### Screening gold-doped crystals by substitution energy

A substitution energy of 2.314 eV is wanted, within 0.100 eV. The candidates are 9 gold-doped crystals. Each is calculated in turn, with PBE in VASP.

Values of distance to the site's neighbours from earlier calculations are available for all candidates. They are shown here.

```json
[
  {"candidate": "HfPd2", "crystal structure": "I4/mmm", "defect": "Au-doped, cell of 27 atoms", "mean distance to neighbours (Å)": 2.87},
  {"candidate": "Fe7Co", "crystal structure": "Im-3m", "defect": "Au-doped, cell of 32 atoms", "mean distance to neighbours (Å)": 2.58},
  {"candidate": "LiMgHgPd", "crystal structure": "F-43m", "defect": "Au-doped, cell of 32 atoms", "mean distance to neighbours (Å)": 2.79},
  {"candidate": "LaAgPbSb", "crystal structure": "P4/nmm", "defect": "Au-doped, cell of 32 atoms", "mean distance to neighbours (Å)": 3.24},
  {"candidate": "NiSi2", "crystal structure": "fluorite", "defect": "Au-doped, cell of 24 atoms", "mean distance to neighbours (Å)": 2.53},
  {"candidate": "ZnTe", "crystal structure": "zinc blende", "defect": "Au-doped, cell of 32 atoms", "mean distance to neighbours (Å)": 2.73},
  {"candidate": "Mg2SnS4", "crystal structure": "Pnma", "defect": "Au-doped, cell of 28 atoms", "mean distance to neighbours (Å)": 2.70},
  {"candidate": "PbSe", "crystal structure": "rock salt", "defect": "Au-doped, cell of 32 atoms", "mean distance to neighbours (Å)": 2.93},
  {"candidate": "Al3Pd2", "crystal structure": "P-3m1", "defect": "Au-doped, cell of 30 atoms", "mean distance to neighbours (Å)": 2.77}
]
```

It has been found for gold-doped crystals that, where the distance to the site's neighbours is larger, the substitution energy is mostly lower. This guides the search.

A first calculation is made for Au-doped Fe7Co. It gives 0.965 eV. The value is too low. The next candidate, Au-doped NiSi2, has a smaller distance to the site's neighbours (2.53 Å). For it, 2.364 eV is obtained. This crystal is accordingly the one looked for, and no further crystals are examined.